# Screening of crystals that contain aluminium for a chosen effective hole mass

I wanted to find which of 11 crystals that contain aluminium has an effective hole mass of 0.297 mₑ, within 0.060 mₑ, calculating the effective hole mass for one candidate at a time with mBJ in VASP. Before these calculations, I relaxed all structures with r2SCAN. Earlier calculations provide the band gap for all candidates. I list them here.

| candidate | structure | band gap (eV) |
|---|---|---|
| BeAl2SiAs4 | I-42m | 1.9 |
| AlBiO3 | R3m | 3.9 |
| LaMgAlO4 | I4mm | 4.0 |
| LuYAl2O6 | P-3m1 | 5.6 |
| Li2AlInTe4 | I-4 | 2.4 |
| Al3GaIn2Sb5As | Cm | 0.9 |
| AlIn3As2P2 | Cmm2 | 1.5 |
| AlInSe3 | R-3 | 1.0 |
| Sc2AlGa2N5 | C2/m | 2.2 |
| AlIn2As3 | Imm2 | 1.2 |
| MgZnAl4O8 | F-43m | 6.3 |

To choose among the candidates, I rely on earlier results for crystals that contain aluminium, which show that those with a larger band gap mostly have a larger effective hole mass.

1. I started with LuYAl2O6 and obtained 1.764 mₑ.
2. To bring the value down, I picked Sc2AlGa2N5, with a smaller band gap (2.2 eV), and got 0.701 mₑ.
3. By a linear estimate from the last two results, the target corresponds to a band gap near 0.9 eV. The closest candidate left is Al3GaIn2Sb5As, at 0.9 eV. It gave 0.161 mₑ.
4. Linear estimate: band gap of about 1.2 eV. Nearest remaining candidate: AlIn2As3, 1.2 eV. Result: 0.199 mₑ.
5. To bring the value up, I picked AlIn3As2P2, with a larger band gap (1.5 eV), and got 0.269 mₑ.

This is the crystal the search was meant to find, and no further candidates need checking.